Which of 13 crystals that contain cadmium has a maximum zone-centre phonon frequency without LO shift of 216.62 cm⁻¹, within 20.00 cm⁻¹? To find out, we run PBEsol calculations in the unnamed plane-wave code, one candidate per run.

So we start from what earlier calculations give for the bulk modulus of each candidate:

```
candidate	structure	bulk modulus (GPa)
MgCdTe2	I-42d	38.5
CdAu2SnTe4	I-42m	50.3
Zn2CdO3	P3m1	125.3
GaCdSbSe	R3m	51.3
Be3CdSeS3	R3m	78.1
CdCu2SiSe2S2	Fmm2	76.9
Rb4CdAsP	R3m	14.9
CdAg2SiSe4	I-42m	58.3
Cd2SnO4	Pbam	149.1
Mg2ZnCdS4	P3m1	62.2
GaInCdTe4	I-4	29.0
CdCu2SnSe3S	Cm	65.5
Cd2Si	antifluorite	63.2
```

So for crystals that contain cadmium, earlier results say the bulk modulus and the maximum zone-centre phonon frequency without LO shift mostly rise together. A higher bulk modulus tends to mean a higher maximum zone-centre phonon frequency without LO shift, and we pick on that basis.

We start with CdCu2SnSe3S, whose maximum zone-centre phonon frequency without LO shift comes out as 305.01 cm⁻¹.

The value is too high. A crystal with a lower bulk modulus is taken next, CdAu2SnTe4 (50.3 GPa), and gives 170.19 cm⁻¹.

Drawing a straight line through these two points, the target falls near a bulk modulus of 55.5 GPa. Closest among the remaining crystals is CdAg2SiSe4 (58.3 GPa), which gives 399.06 cm⁻¹.

That is too high, so a crystal with a lower bulk modulus comes next: GaCdSbSe, with a bulk modulus of 51.3 GPa. It gives 222.01 cm⁻¹.

This is the crystal that meets 216.62 cm⁻¹, and we stop.